To find the biaxial strain in the (0001) plane that gives ScTe (NiAs type) a volume per atom of 24.854 Å³ (within 0.030 Å³), I ran a series of AM05 calculations in VASP 6.6.1. The set of settings is fixed at 0, +1, +2 and +3 %, and runs outside that set are not possible.

The first calculation is at 0 % and yields 24.632 Å³. The value so far is too low. Since stretching a crystal usually gives it more volume, the next setting to try is +1 %, which gives 24.857 Å³. That counts as a match for the target, and the search is finished after two runs. Between the runs, an interpolation gives about +0.99 % as the setting for exactly 24.854 Å³.